At which biaxial strain in the (001) plane does the strain normal to the plane of Ga2AsN (Cm) reach 0.861 %, within 0.090 %? This section answers the question with vdW-DF-cx calculations in SIESTA 5.4.2. You may choose only among -1, -0.5, +0.5 and +1 %, since no other settings can be run.

The search begins with a run at -0.5 %, which gives 0.453 %.

We know that a crystal that is stretched in a plane usually gets thinner across it. With the current value too low, this points to -1 % as the next setting, which gives 0.906 %. After two runs, we have our answer: at -1 %, the value is 0.906 %.